For W4Se3S5 (P3m1), the aim is to locate the biaxial strain in the (0001) plane at which the effective hole mass equals 0.92 mₑ within 0.02 mₑ. The runs below were done with PBE+D3(BJ) in VASP. Calculations for this entry are available only at -3, -2, -1 and 0 %.

The first run, at -3 %, gives 1.21 mₑ. Too high at the extreme setting, so the next run moves inward. At -1 % the result is 0.92 mₑ. This meets the target of 0.92 mₑ within the tolerance, and the search is complete.